The aim is to find, among 15 crystals that contain gallium, one with a band gap of 2.04 eV, within 0.20 eV. Candidates are calculated one after the other with HSE06@PBE in GPAW. Structural relaxation was done in advance, with PBEsol.

Known beforehand for all candidates is the mean atomic mass, given here:

```json
[
  {"candidate": "Al2Ga3InAs4P2", "structure": "P1", "mean atomic mass (u)": 61.6},
  {"candidate": "GaInO3", "structure": "I4/mcm", "mean atomic mass (u)": 46.5},
  {"candidate": "Al2Ga2Sb3P", "structure": "Amm2", "mean atomic mass (u)": 73.7},
  {"candidate": "MgGa2O4", "structure": "spinel", "mean atomic mass (u)": 32.5},
  {"candidate": "Ba2TaGaO6", "structure": "P4/mmm", "mean atomic mass (u)": 62.1},
  {"candidate": "YGaO3", "structure": "P3m1", "mean atomic mass (u)": 41.3},
  {"candidate": "YGaO3", "structure": "R32", "mean atomic mass (u)": 41.3},
  {"candidate": "GaBSO2", "structure": "Ima2", "mean atomic mass (u)": 28.9},
  {"candidate": "YGaInN3", "structure": "C2/m", "mean atomic mass (u)": 52.6},
  {"candidate": "AlGaInN3", "structure": "C2/m", "mean atomic mass (u)": 42.3},
  {"candidate": "Al2Ga3InAs2N4", "structure": "P1", "mean atomic mass (u)": 48.7},
  {"candidate": "Ga2In3N5", "structure": "Cm", "mean atomic mass (u)": 55.4},
  {"candidate": "Al4GaP5", "structure": "Imm2", "mean atomic mass (u)": 33.3},
  {"candidate": "AlGa3H12", "structure": "R-3m", "mean atomic mass (u)": 15.5},
  {"candidate": "Al2GaIn2Sb5", "structure": "Imm2", "mean atomic mass (u)": 96.2}
]
```

Among crystals that contain gallium, a higher mean atomic mass has mostly gone with a smaller band gap in earlier results. The search uses this as a guide.

The calculation for Al2GaIn2Sb5 comes first and yields 1.00 eV. Below target, so the next candidate is Al2Ga2Sb3P, with a lower mean atomic mass of 73.7 u. It gives 0.79 eV. With Al2Ga2Sb3P, the value moved away from the target instead of toward it. The mean atomic mass is only a rough guide. The search proceeds. Since the value is below the target, the search moves to a lower mean atomic mass. YGaInN3, at 52.6 u, yields 1.55 eV. The value is too low. The candidate AlGaInN3 has a lower mean atomic mass, 42.3 u, and its result is 2.56 eV. This is too high, so the next candidate has a higher mean atomic mass: Al2Ga3InAs2N4, with 48.7 u. It gives 2.14 eV. The crystal meets the criterion, so no further candidate is needed. Total: five runs.